# Dependence of the minimum direct gap of WMo3Se2S6 (Cm) on biaxial strain in the (100) plane

The target is a minimum direct gap of 0.9 eV for WMo3Se2S6 (Cm), to within 0.1 eV. The setting varied is biaxial strain in the (100) plane, and each run uses r2SCAN+D3(BJ) in GPAW 26.7.0. Of all possible settings, only 0, +1.5, +3 and +4.5 % are covered by calculations.

Starting at 0 % yields 1.6 eV. Too high a value at the very first setting, which lies at one end of the range, leaves settings on one side only. Of these, +3 % is tried next and gives 1.1 eV. A straight line through the last two runs reaches the target at about +4.2 %. The nearest available setting is +4.5 %, which gives 0.9 eV. The search is complete after three runs, since the result lies within the tolerance.